There are 11 crystals that contain tin to choose from, and the target is a band gap of 2.009 eV, within 0.100 eV. Each candidate gets its own PBEsol+D3(BJ) calculation in GPAW. Before these calculations, the crystal structures had been relaxed with r2SCAN.

Known values of mean atomic mass for all candidates are collected below.

```
candidate      structure  mean atomic mass (u)
K2SnI6            P2_1/c                 106.5
Si3Ge3SnC           Pmm2                  54.1
K2GeSnCl6             Pm                  48.2
SiSn3O8            P-4m2                  42.7
Cu2HgSnTeSeS2         Cm                  89.6
ZnIn2SnO6             R3                  51.0
CdCu2SnTe4          Ama2                 108.6
SnSiO4             P-6m2                  35.1
CuAuSn              R-3m                 126.4
Ga4SnSe7              Pc                  79.2
Ge7Sn               Amm2                  78.4
```

For crystals that contain tin, earlier calculations suggest that the band gap is mostly smaller when the mean atomic mass is higher. The choice of candidates follows that trend.

First up is Cu2HgSnTeSeS2, with a result of 0.000 eV.

To bring the value up, a crystal with a lower mean atomic mass is chosen: SnSiO4, at 35.1 u. It gives 2.805 eV.

A straight line through the last two results puts the target at a mean atomic mass of about 50.6 u. Of the candidates left, ZnIn2SnO6 comes nearest (51.0 u), and it gives 1.223 eV.

The last two points suggest, along a straight line, a mean atomic mass near 43.1 u. Among those left, SiSn3O8 is closest at 42.7 u, and its result is 1.946 eV.

This crystal fits, and the search ends here.